The target is a minimum direct gap of 2.62 eV for SiS2 (Ibam), within 0.02 eV, and the variable to adjust is the pressure. Each run was a calculation with LDA in Quantum ESPRESSO. The geometries come from an earlier relaxation with PBE+D3(BJ). Only a fixed set of settings was available for the calculations, namely 0, 2, 4 and 8 GPa, so the answer has to be one of these.

I started at 0 GPa, which gives 2.80 eV.

The first run used the setting at one end of the available range, and the value it gave was too high. This meant that only the settings on one side of it were left to try, so the next run used 4 GPa, which gave 2.62 eV.

As this falls within the tolerance, no further runs were needed.